### The density of InBSb2 (P3m1) as we varied the pressure

We used the unnamed code with r2SCAN+SOC to work out which pressure gave InBSb2 (P3m1) a density of 6.082 g/cm³, allowing 0.050 g/cm³ either way. Only the settings 0, 1.5, 3, 4.5 and 6 GPa are admissible for the calculations.

To begin with we ran at 3 GPa, and the result was 6.197 g/cm³. Since pressure raises the density, and our value was too high, we went to 0 GPa next. It came out at 5.893 g/cm³.

Joining the last two results with a straight line pointed to about 1.9 GPa for the target. The run at 1.5 GPa, the nearest available setting, gave 6.051 g/cm³. That was within the tolerance, so we stopped there.